Sought: a crystal, out of 15 crystals that contain lanthanum, whose density of states near the Fermi level is within 0.02 states/eV per atom of 0.85 states/eV per atom. Method: r2SCAN. Program: VASP. One candidate per run. Structures: relaxed with PBEsol prior to the calculations reported here.

Candidates and their known mean atomic mass:

```
candidate           mean atomic mass (u)
LaCoSi (P4/nmm)                     75.3
LaZnPd2 (P6_3/mmc)                 104.3
LaGdAu4 (F-43m)                    180.7
LaH2 (fluorite)                     47.0
LaHfCoAu (Amm2)                    143.3
La2AlFeO6 (P4/mmm)                  45.7
LaNi2Si2 (I4/mmm)                   62.5
LaMnAu2 (P4/mmm)                   146.9
LaAu (Cmcm)                        167.9
La3Au (P6_3/mmc)                   153.4
LaTe (rock salt)                   133.3
CsLaTiNbO6 (F-43m)                  50.9
LaCeH4 (R-3m)                       47.2
LiLaAg2 (P4/mmm)                    90.4
LaCrAsO (P4/nmm)                    70.5
```

The selection uses a trend seen in earlier results for crystals that contain lanthanum: a higher mean atomic mass mostly comes with a higher density of states near the Fermi level.

1. Starting with La2AlFeO6 gives 0.23 states/eV per atom.
2. Since the result falls short of the target, the search turns to LaAu, whose mean atomic mass is higher, at 167.9 u. Its result is 0.64 states/eV per atom.
3. Too low. Moving to a higher mean atomic mass, LaGdAu4 (180.7 u) is calculated next and gives 0.84 states/eV per atom.

With a deviation from 0.85 states/eV per atom inside the tolerance, this crystal is the one sought.